**Identifying a crystal with a required maximum zone-centre phonon frequency without LO shift among crystals of space group Imm2 that contain phosphorus**

The aim of this search is to identify, among 9 crystals of space group Imm2 that contain phosphorus, one whose maximum zone-centre phonon frequency without LO shift equals 410.6 cm⁻¹ to within 3.0 cm⁻¹. Each candidate was calculated individually with the unnamed code at the r2SCAN level.

Each candidate's mean nearest-neighbour distance is already known from earlier calculations, and the values are tabulated as follows.

| candidate | mean nearest-neighbour distance (Å) |
|---|---|
| TaNbP2 | 2.533 |
| Ga3As2P | 2.393 |
| Ga2In3P5 | 2.424 |
| AlGa2AsP2 | 2.376 |
| CuSi2P3 | 2.235 |
| AlGa2SbP2 | 2.432 |
| In3Sb2P | 2.657 |
| AlGaInP3 | 2.404 |
| Al3As2P | 2.403 |

Among crystals of space group Imm2 that contain phosphorus, a larger mean nearest-neighbour distance has in earlier results mostly gone with a lower maximum zone-centre phonon frequency without LO shift. The selection of candidates was guided accordingly. The first candidate is AlGa2AsP2, for which the maximum zone-centre phonon frequency without LO shift comes out at 432.1 cm⁻¹. Being above the target, this result points to a larger mean nearest-neighbour distance. AlGaInP3, with 2.404 Å, was therefore calculated next and gives 433.6 cm⁻¹. For AlGaInP3, the value departs from the target instead of approaching it. The mean nearest-neighbour distance alone therefore does not account for the trend. Since the result is too high, a candidate with a larger mean nearest-neighbour distance was selected, namely AlGa2SbP2 (2.432 Å), which gives 408.9 cm⁻¹. The search thus ends with this crystal, whose value agrees with the target of 410.6 cm⁻¹ within the tolerance.